Calculations with PBEsol in VASP determine which biaxial strain in the (0001) plane brings the volume per atom of Nb2WMo2 (R-3m) to 16.04 Å³, within 0.02 Å³. Only the settings -3, -2, -1 and 0 % are accessible to the calculations.

The search starts at 0 %, which gives 16.19 Å³.

So far the result is too high. It is known that stretching a crystal usually gives it more volume. The next setting is therefore -2 %, and it yields 15.94 Å³.

A straight line through the two latest results gives about -1.2 %. The nearest setting that can be used is -1 %. It gives 16.05 Å³.

This meets the target of 16.04 Å³ within the tolerance, and the search is complete after three runs.